A search among crystals of space group R3m for a given maximum zone-centre phonon frequency without LO shift

This search looks among 10 crystals of space group R3m for one with a maximum zone-centre phonon frequency without LO shift of 541.27 cm⁻¹, within 30.00 cm⁻¹. Candidates are calculated one by one with PBE in Quantum ESPRESSO.

The bulk modulus of every candidate is known from earlier calculations. We list them below.

```
candidate  bulk modulus (GPa)
KNbO3                   100.3
Cd2TeSe                  39.8
B2PN                    213.0
CsScPBr                  31.2
ZnSiN2                  167.6
Sc2AlGaN4               206.4
BaTiO3                   92.4
Y2ScAlN4                179.0
ZnAlInS4                 74.0
Al5As3P2                 72.9
```

For crystals of space group R3m, earlier results link the bulk modulus and the maximum zone-centre phonon frequency without LO shift. A higher bulk modulus mostly means a higher maximum zone-centre phonon frequency without LO shift. The choice of candidates follows this rule.

The search begins with Y2ScAlN4. Its maximum zone-centre phonon frequency without LO shift is 625.77 cm⁻¹. This is too high, so the next candidate has a lower bulk modulus: ZnSiN2, with 167.6 GPa. It gives 987.65 cm⁻¹. This goes against the rule of thumb. ZnSiN2 moved the result away from the target, so other factors besides the bulk modulus matter. The search continues. Since the value is too high, we move to a lower bulk modulus. The candidate is Cd2TeSe (39.8 GPa), which gives 163.57 cm⁻¹. By a linear estimate, the target needs a bulk modulus of about 98.4 GPa. Among the remaining crystals, KNbO3 is closest at 100.3 GPa. Its result is 585.17 cm⁻¹. The last two results, on a straight line, put the target near 94.0 GPa in bulk modulus. The nearest remaining candidate, BaTiO3 (92.4 GPa), gives 542.08 cm⁻¹. This crystal meets the target. The search took five runs.